The question addressed here is at which strain along [001] under uniaxial stress the volume per atom of SiGe2Sn (P-4m2) reaches 25.02 Å³, within 0.02 Å³, and calculations with GPAW at the WC level are used to answer it. In practice this question can only be addressed at 0, +1.2, +2.4 and +3.6 %, since these are the only settings at which runs are possible.

Starting at 0 %, one obtains 24.74 Å³. The result so far was too low, and since stretching a crystal usually gives it more volume, the next run used +2.4 %, which gave 25.03 Å³. Since 25.03 Å³, obtained at +2.4 %, meets the target of 25.02 Å³, the search concludes after two runs. An interpolation between the runs places the exact value of 25.02 Å³ at about +2.32 %.